At which biaxial strain in the (010) plane does the mean nearest-neighbour distance of CoNiSi4 (C2/m) reach 2.2824 Å, within 0.0050 Å? We answer this with PBE calculations in VASP 6.6.1. The setting can take the values -4.5, -3, -1.5 and 0 %, and runs at intermediate settings are not possible.

A first run at 0 % yields 2.3131 Å. So far the result is too high. It is known that stretching a crystal usually moves its atoms apart. This points to -1.5 % as the next setting, which yields 2.2931 Å.

From the last two runs, a linear estimate gives -2.3 %. At -3 %, the closest available setting, the result is 2.2686 Å. Neither -3 % nor -1.5 % meets the tolerance, although the target of 2.2824 Å lies between their results and the two settings are neighbours. The closest result is 2.2931 Å, from -1.5 %. Drawing a straight line between both results gives about -2.2 % for the target.